# Adjustment of share of In replaced by Zn for a prescribed lattice parameter a of In4Se3S (Pm-3m)

For In4Se3S (Pm-3m), the share of In replaced by Zn is to be found at which the lattice parameter a equals 5.60 Å to within 0.03 Å. The question is answered by calculations with PET-OMat-S, using UPET 0.3.1. No settings other than 0, 25, 50, 75 and 100 % were considered in the calculations.

The value obtained in the first run, at 75 %, is 5.46 Å.

The result lies below the target. To find the direction, a second run is performed at 100 %, which yields 5.32 Å.

By a linear estimate from the last two runs, the target lies at about 50 %. The run is made at the nearest available setting, 50 %, and gives 5.60 Å.

This value lies within the tolerance, so the search was concluded after three runs.